At what biaxial strain in the (001) plane does the volume per atom of Ba2ZrRuO6 (Fm-3m) come to 14.10 Å³, within 0.03 Å³? Calculations with PBE in VASP answer this. Values exist only at -3, -2, -1 and 0 %, with no intermediate settings.

Initially, at -1 %, the value is 13.90 Å³.

It is known that stretching a crystal usually gives it more volume. As the value obtained so far is too low, 0 % is chosen next and yields 14.10 Å³. The target of 14.10 Å³ is thus met within the tolerance.